There are 12 crystals that contain aluminium to choose from. The target is a formation energy of −0.835 eV/atom, with a tolerance of 0.050 eV/atom. The candidates are calculated one after another with r2SCAN in the unnamed code. The next table shows one value per candidate. It is the mean nearest-neighbour distance, taken from earlier calculations.

| candidate | structure | mean nearest-neighbour distance (Å) |
|---|---|---|
| AlAgTe2 | P3m1 | 2.7618 |
| AlCuAg2 | P3m1 | 2.6412 |
| NbAlCoRh | P4mm | 2.5380 |
| TiAl | WC type | 2.8458 |
| Al10Cu3PtRh | Pm | 2.5120 |
| GaAlSb2 | Pmn2_1 | 2.6592 |
| Al3Cu | C2/m | 2.6605 |
| Al2InAs2P | P3m1 | 2.4394 |
| LiAl2AgSe4 | I-4 | 2.4493 |
| Al4GaN5 | R-3m | 2.0311 |
| Sc4AlInN6 | C2/m | 2.1843 |
| Ti3Nb3Al2C4 | P-3m1 | 2.2633 |

Earlier results for crystals that contain aluminium show a trend. Those with a larger mean nearest-neighbour distance mostly have a higher formation energy. We use this to guide the choice.

The first candidate is Al10Cu3PtRh. Its formation energy comes out as −0.327 eV/atom.

The last result is above the target. So I looked for a smaller mean nearest-neighbour distance. Ti3Nb3Al2C4 has a mean nearest-neighbour distance of 2.2633 Å and gives −0.829 eV/atom.

This crystal meets the target. No further candidates need to be checked.